Screening crystals that contain arsenic for a particular band gap

Among 11 crystals that contain arsenic, the search is for a crystal with a band gap of 1.11 eV, allowing 0.05 eV. Each candidate's band gap is computed in turn with PBEsol in GPAW 26.7.0. All structures entered the calculations already relaxed, the relaxation having been done with LDA.

For each candidate, the mean atomic mass is available in advance, as shown here.

| candidate | structure | mean atomic mass (u) |
|---|---|---|
| NbAs2 | C2/m | 81 |
| Ga3AlAs4 | Cm | 67 |
| Ga4AsP3 | Pmm2 | 56 |
| K2SnAs2S6 | P-3 | 49 |
| InAu2As | Pmn2_1 | 146 |
| CdSiAs2 | P3m1 | 73 |
| KGaCuAs2 | P-4m2 | 64 |
| Al3Ga3As5P | P3m1 | 58 |
| Al3SbAsP | Imm2 | 51 |
| NbAs2 | I4/mmm | 81 |
| In2AsP | P-4m2 | 84 |

The choice of candidates is guided by a trend seen in earlier results for crystals that contain arsenic, in which a higher mean atomic mass is mostly accompanied by a smaller band gap.

1. The first calculation, for CdSiAs2, yields 0.00 eV.
2. Since the value is too low, the next candidate should have a lower mean atomic mass. Al3SbAsP, with 51 u, gives 1.01 eV.
3. A linear estimate from the last two results gives a mean atomic mass of about 49 u. K2SnAs2S6 is nearest among those left. Its mean atomic mass is 49 u, and it gives 1.33 eV.

The results gathered so far, read alongside the guiding rule, place the mean atomic mass of the sought crystal somewhere between 49 u and 51 u. No untested candidate sits within those bounds, and so the search ends here. The closest value came from Al3SbAsP, with 1.01 eV.